At which biaxial strain in the (001) plane would the in-plane stress of BaPd2SbP (P4mm) come to 0.514 GPa, within 0.100 GPa? This was determined by MACE-MPA-0 calculations in MACE. Runs were possible only at the following settings: -2, -1, +1 and +2 %.

The first run, at −2 %, gave −1.132 GPa. Because more stretching needs more tensile stress, a result that was too low indicated which side to search next. The workflow ran +1 % and obtained 0.521 GPa. With the result within the tolerance around the target of 0.514 GPa, the search was complete after two runs.